## SiGe (P3m1): pressure required for a target minimum direct gap

For SiGe (P3m1), the aim is a minimum direct gap of 0.80 eV, within 0.01 eV, by adjusting the pressure. Each run is calculated with PBEsol in the unnamed plane-wave code. Calculations are available only at 0, 1.5, 3, 4.5 and 6 GPa.

The initial run at 6 GPa yields 0.85 eV. The first run, at the extreme end of the available settings, gives a value above the target, so only the settings on one side remain. The next is 4.5 GPa, which gives 0.80 eV. This is close enough to the target, and two runs suffice.